The search concerns which of 9 crystals that contain oxygen has a Debye temperature of 125.8 K to within 10.0 K. Candidates are evaluated one by one using MACE-MPA-0 in MACE 0.3.16.

Below, the candidates are given with the volume per atom known from earlier calculations.

\begin{tabular}{lr}
\hline
candidate & volume per atom (Å³) \\
\hline
MgZn3Cd2O6 (P3m1) & 13.79 \\
Mg3Ge2O7 (Cmc2\_1) & 9.87 \\
AlRuBi2O6 (P4/mmm) & 11.82 \\
Cs2NbSbO6 (P4/mmm) & 14.62 \\
GaSnBO4 (Pnma) & 12.67 \\
AlGaCu2O4 (P-3m1) & 10.86 \\
InFeH2O4 (Pm) & 9.57 \\
Cu3AgO2 (R-3m) & 14.54 \\
Hf2CO (R-3m) & 12.20 \\
\hline
\end{tabular}

Among crystals that contain oxygen, a lower Debye temperature has mostly been found together with a larger volume per atom in earlier work. The selection is guided accordingly.

AlRuBi2O6 is calculated first and gives 346.4 K. A larger volume per atom is sought next because the value is too high, and Cu3AgO2, with a volume per atom of 14.54 Å³, gives 125.6 K. This result is within the tolerance, so this crystal was identified as the one sought.